**Searching crystals that contain mercury for a target shear modulus**

Using SevenNet-0 in SevenNet, we go through 13 crystals that contain mercury one by one, looking for a shear modulus of 7 GPa within 1 GPa.

We already have the mean nearest-neighbour distance for all candidates from earlier calculations. Here they are:

```
candidate	structure	mean nearest-neighbour distance (Å)
Be3HgS4	Cm	2.17
Cd10Hg2Te10SeS	P1	2.79
NaAuHg	P-6m2	2.99
HgSnTeSe	Ima2	2.85
MgHg3Se2S2	Amm2	2.58
MgHgO2	R-3m	2.05
ZnCd4HgS6	Cm	2.50
Hg2SeS	P-4m2	2.64
CdHgTeS	R3m	2.66
Mg3HgS4	P3m1	2.48
Zn3HgSe2S2	P3m1	2.43
NaLiHg	P-6m2	3.05
HgSbTe2	P-6m2	3.04
```

Past results for crystals that contain mercury point the way: a larger mean nearest-neighbour distance has mostly come with a lower shear modulus, and the choice follows from that.

To start, we calculate NaAuHg and get 12 GPa.

The result is too high, so the next mean nearest-neighbour distance should be larger. NaLiHg has 3.05 Å. It gives 6 GPa.

This is the crystal we were looking for, so the search stops here.